The question is at what biaxial strain in the (0001) plane the volume per atom of SiC (P6_3mc) equals 10.242 Å³, give or take 0.020 Å³. Each run is a CHGNet 0.3.0 calculation in the chgnet package. Calculations can be done at -2, -1, 0, +1 and +2 % and at no other setting.

The search begins at 0 %, with a result of 10.495 Å³.

So far the result is too high. We know that stretching a crystal usually gives it more volume. That points to −2 %, which gives 10.255 Å³. Good enough. The search is finished.